# Search over pressure for a target volume per atom in Na (bcc)

For Na (bcc), we searched for the pressure at which the volume per atom equals 24.5 Å³ to within 0.6 Å³, using revTPSS as implemented in VASP. Runs could be performed only at 0, 2, 4, 6 and 8 GPa.

Starting at 0 GPa, we obtain 36.0 Å³. Our value is too high. We know that pressure lowers the volume per atom, so the next setting to try is 2 GPa, and it yields 31.1 Å³. Fitting a straight line to the last two points gives an estimate of about 4.7 GPa. The next run is at the nearest available setting, 4 GPa, and gives 27.3 Å³. The linear estimate based on the last two runs is about 5.5 GPa. At 6 GPa, the nearest setting available, the result is 24.9 Å³. That result lies within the tolerance, so the search stops after four runs.